Among 11 crystals of space group R3m, we are looking for one with a maximum zone-centre phonon frequency without LO shift of 681.0 cm⁻¹, within 10.0 cm⁻¹. We compute the maximum zone-centre phonon frequency without LO shift for one crystal after another, using MACE-MPA-0 in MACE 0.3.16.

From earlier calculations, we already know the bulk modulus of each candidate:

```
candidate   bulk modulus (GPa)
Al7GaAg4                  70.9
AlCoCu2                  132.4
Ga3In2N5                 125.6
Cd2Pb3SeS4                53.3
Ga4BSb2As3                62.6
Cd4Te2SeS                 38.2
Li4ZnAg2Sn                41.5
Al2Ga3As4N                72.6
Ti2NbVN4                 253.7
TlAuP2                    55.0
In3B2As3P2                69.4
```

To choose the next candidate, we lean on earlier results for crystals of space group R3m, which show that those with a higher bulk modulus mostly have a higher maximum zone-centre phonon frequency without LO shift. Our first choice is In3B2As3P2, and we get 561.7 cm⁻¹. This is below the target. The next crystal is Ga3In2N5, whose bulk modulus of 125.6 GPa is higher. It gives 676.8 cm⁻¹. That settles it: this is the crystal we were looking for, found after two runs.